A target mean nearest-neighbour distance among crystals of four elements

The task is to find which of 11 crystals of four elements has a mean nearest-neighbour distance of 1.98 Å, give or take 0.02 Å. Each candidate is calculated in turn with PBEsol, using VASP.

Each candidate comes with a known mean atomic mass, as listed here.

```
candidate           mean atomic mass (u)
Cd6Te2SeS3 (P3m1)                   92.1
SrGeTeO6 (P312)                     42.6
Y2VPO8 (I-4m2)                      32.3
Pt3RuSi2Ge2 (Pm)                   111.0
Ca6SbPN2 (P4/mmm)                   42.1
BeSn2Pb2Te5 (P4mm)                 129.9
AlCuSeS (Pmm2)                      50.4
YTlSn2O6 (I-42m)                    62.7
ZnAlGaSe4 (I-4)                     68.3
FeCu2SnS4 (Fmm2)                    53.7
TaAlSn2O6 (Fm-3m)                   54.1
```

Previous results for crystals of four elements point to a pattern. Those with a higher mean atomic mass tend to have a larger mean nearest-neighbour distance, and this pattern steers the search.

1. Starting with ZnAlGaSe4, we find a mean nearest-neighbour distance of 2.42 Å.
2. The last result lies above the target, which calls for a lower mean atomic mass. The candidate Y2VPO8, at 32.3 u, yields 1.74 Å.
3. A linear estimate from the two latest results suggests a mean atomic mass of roughly 45.0 u. Among those not yet tried, SrGeTeO6 is nearest, with 42.6 u. Its result is 1.99 Å.

The value now falls within the accepted range around the target, so this is the crystal the search was after.